Finding the right biaxial strain in the (10-10) plane for a chosen mean nearest-neighbour distance in NaMo6Se8 (R-3)

We want the biaxial strain in the (10-10) plane at which NaMo6Se8 (R-3) has a mean nearest-neighbour distance of 2.543 Å, to within 0.001 Å, and we find it with PBEsol calculations in VASP. The choice is limited to the settings that can actually be calculated, namely 0, +1, +2 and +3 %.

We start at +3 % and get 2.557 Å.

With the current value too high, we can use a simple physical fact. Stretching a crystal usually moves its atoms apart. Following this, the search moves to +1 % and obtains 2.543 Å.

This meets the target of 2.543 Å within the tolerance, so no further runs are needed. In all, the search took two runs.